This section searches 12 crystals that contain nickel for a density of 10.296 g/cm³ within 0.400 g/cm³. Each candidate is calculated in turn with SevenNet-0 in SevenNet. Each candidate comes with a known mean atomic mass, collected in the table below.

| candidate | mean atomic mass (u) |
|---|---|
| Ni2IrRuSi4 (Pm) | 65.38 |
| MnFe2NiPt2 (P4/mmm) | 102.58 |
| AlNiCu2 (F-43m) | 53.19 |
| NiAu3 (Cu3Au type) | 162.40 |
| In2NiCu (P4/mmm) | 87.97 |
| NiW (P4/mmm) | 121.27 |
| Ni3Pd2Pt3 (P4mm) | 121.77 |
| NiPt7Si6Ge2 (Pm) | 108.63 |
| TiNiSi2 (Pmn2_1) | 40.68 |
| In2NiS4 (spinel) | 59.51 |
| Fe2Co3Ni3 (R-3m) | 58.07 |
| Y2TiNiO6 (P2_1/c) | 38.04 |

For crystals that contain nickel, earlier results link a higher mean atomic mass to a mostly higher density, and the search relies on this link.

For the first candidate, NiW, the calculation yields 14.988 g/cm³. We continue with In2NiCu, whose mean atomic mass is lower at 87.97 u, because the last result is too high. This yields 8.941 g/cm³. A straight line through the last two results crosses the target at a mean atomic mass near 95.43 u. We therefore calculate MnFe2NiPt2, whose mean atomic mass of 102.58 u is closest, and get 13.762 g/cm³. None of the untried candidates has a mean atomic mass between 87.97 u and 102.58 u, the range in which the results so far and the search rule place the wanted crystal. The search therefore ends after three runs without finding it. The closest value belongs to In2NiCu, at 8.941 g/cm³.